Which biaxial strain in the (001) plane brings the volume per atom of Ni8Si5Ge3 (Pm) to 12.464 Å³? We accept anything within 0.010 Å³. To find out, we run PET-OMat-S in UPET. Nothing between the listed points is computed. The available settings are -2.25, -1.5, -0.75 and 0 %.

Start with -1.5 %. The value comes out at 12.536 Å³. Right now we are too high. From physics, stretching a crystal usually gives it more volume. So the next run should use -2.25 %. That run gives 12.462 Å³. This meets the target 12.464 Å³ within the tolerance. No more runs are needed.